To find a band gap of 2.436 eV within 0.200 eV among 11 crystals of three elements, we calculated the candidates one at a time with vdW-DF2 in SIESTA 5.4.2. The crystal structures were relaxed with PBE before these calculations.

The table below gives the known mean atomic mass of each candidate.

| candidate | mean atomic mass (u) |
|---|---|
| Zn3As2O8 (C2/c) | 36.46 |
| MnCdTe2 (R3m) | 105.64 |
| Ca2Ga3Ag3 (Pm) | 76.62 |
| SiGeC14 (Imm2) | 16.80 |
| Al5GaSb6 (Cm) | 77.93 |
| Si5GeN8 (Pm) | 23.22 |
| YTiO3 (P6_3/mmc) | 36.95 |
| NiPtSi (P3m1) | 93.95 |
| AlInO3 (R3c) | 37.96 |
| VWN2 (P6_3/mmc) | 65.70 |
| CsAlH4 (I-4m2) | 27.32 |

The choice is guided by earlier results for crystals of three elements, where the band gap is mostly smaller when the mean atomic mass is higher.

Starting with Si5GeN8, we get 3.985 eV. Too high. We move to a higher mean atomic mass and try AlInO3 (37.96 u), which gives 2.349 eV. This crystal is the one we were after, and the search ends.